I look for a Fermi velocity of 3.8 ×10⁵ m/s, within 0.3 ×10⁵ m/s, among 14 crystals of two elements. The calculations are done with TPSS in VASP, one crystal at a time. I should add that the structures themselves were relaxed earlier with PBE, not with the method used for these values. The following table gives the mean atomic mass of the candidates, which is known beforehand.

| candidate | structure | mean atomic mass (u) |
|---|---|---|
| Mn3Al | Fm-3m | 47.9 |
| CuO | P4_2/mmc | 39.8 |
| HfV3 | P4/mmm | 82.8 |
| HfTi3 | Pmmm | 80.5 |
| Ir2Ru | CdI2 type | 161.8 |
| GePb | I-4m2 | 139.9 |
| NbW | R-3m | 138.4 |
| TiC | WC type | 29.9 |
| Zr3Hf | Pmmm | 113.0 |
| NbW | P2_1/m | 138.4 |
| Fe2Ni | P-3m1 | 56.8 |
| BiTe | rock salt | 168.3 |
| TaC | WC type | 96.5 |
| NbAs | WC type | 83.9 |

For crystals of two elements, I know from earlier results that the Fermi velocity mostly rises with the mean atomic mass. Where I need a higher Fermi velocity, I pick a candidate whose mean atomic mass is higher.

1. I start with Fe2Ni, whose Fermi velocity comes out at 2.9 ×10⁵ m/s.
2. The value falls short, so I look for a higher mean atomic mass and pick HfTi3, at 80.5 u. Its result is 2.7 ×10⁵ m/s.
3. Contrary to what the rule of thumb suggests, HfTi3 is further from the target than before. The mean atomic mass alone does not settle the matter, so I go on. Since the value lies below the target, I choose a crystal with a higher mean atomic mass. This is TaC (96.5 u), which gives 3.6 ×10⁵ m/s.

This is close enough to the target of 3.8 ×10⁵ m/s, so I stop here with this crystal after three runs.